Using the unnamed code with LDA, we search for the pressure at which the static permittivity of ZrO2 (P4_2/nmc) comes to 38.04 within 0.40. The choice is restricted to the settings 0, 1.5, 3 and 6 GPa, since runs are possible at these values only.

We start at 0 GPa, which gives 40.41. With the first run already at an end of the range and its value too high, there was just one direction left to go. Moving that way to 3 GPa gave 35.83. From a linear estimate based on the last two runs, the target lies at about 1.6 GPa. Running at 1.5 GPa, the nearest available setting, yields 37.90. With the result inside the tolerance around the target of 38.04, the search is complete.

Here are all of the runs from this part, in the order in which they were made.

\begin{tabular}{lr}
\hline
pressure (GPa) & static relative permittivity \\
\hline
0 & 40.41 \\
3 & 35.83 \\
1.5 & 37.90 \\
\hline
\end{tabular}